The search covers 16 crystals that contain hafnium, with the aim of finding a density of states near the Fermi level of 0.24 states/eV per atom (tolerance 0.02 states/eV per atom). Candidates were calculated one after another with PBEsol in VASP. Values of the volume per atom from earlier calculations are collected below for all candidates.

| candidate | volume per atom (Å³) |
|---|---|
| HfFeB (P-62m) | 11.472 |
| MgHfH3 (Cmcm) | 10.015 |
| Hf4CN2 (I-4m2) | 13.253 |
| Hf5Te4 (I4/m) | 23.291 |
| HfNbN2 (Pmmn) | 10.856 |
| Hf2Nb2CN3 (Pm) | 11.117 |
| HfAl (Cmcm) | 18.493 |
| ZrHfSi2Ge2 (C2) | 16.691 |
| Hf2Al3Pd (R-3m) | 16.657 |
| HfRu2W (Pmmm) | 15.553 |
| HfTaCrN3 (Imm2) | 10.203 |
| Hf2TaNbGe4 (Pmmm) | 17.253 |
| HfTaNb2N4 (P4/mmm) | 10.699 |
| HfTiAg3 (P4mm) | 17.338 |
| HfTa2Nb2N5 (R-3m) | 10.646 |
| HfNiGe5 (P4/mmm) | 16.990 |

Among crystals that contain hafnium, a larger volume per atom has mostly gone with a higher density of states near the Fermi level in earlier results, and the selection was made accordingly.

For Hf2TaNbGe4, the first candidate, the calculated density of states near the Fermi level is 0.47 states/eV per atom. The value lies above the target. Hf4CN2, whose volume per atom is smaller at 13.253 Å³, was calculated next and gives 0.56 states/eV per atom. Against the rule of thumb, Hf4CN2 lies further from the target. Other factors than the volume per atom evidently matter. The search continues. To lower the result, a candidate with a smaller volume per atom was selected: MgHfH3, with 10.015 Å³. It gives 0.24 states/eV per atom. This crystal meets the criterion, and the search stops here.